To find the strain along [001] under uniaxial stress that gives ScGeBiTe4 (I-4m2) a volume per atom of 32.6 Å³ (within 0.1 Å³), I ran the unnamed code with r2SCAN at several settings. Keep in mind that the settings are limited to 0, +1, +2 and +3 %.

The first run, at 0 %, gave 31.8 Å³. The value is too low. From physics, stretching a crystal usually gives it more volume. So the next run uses +1 %. The result is 32.1 Å³.

From the last two runs, a linear estimate gives roughly +2.7 %. So I ran +3 %, the nearest setting. That gave 32.6 Å³. This lies within the tolerance of the target. The search took three runs.

For reference, this is the full list of runs in the order they were done.

| strain (%) | volume per atom (Å³) |
|---|---|
| 0 | 31.8 |
| 1 | 32.1 |
| 3 | 32.6 |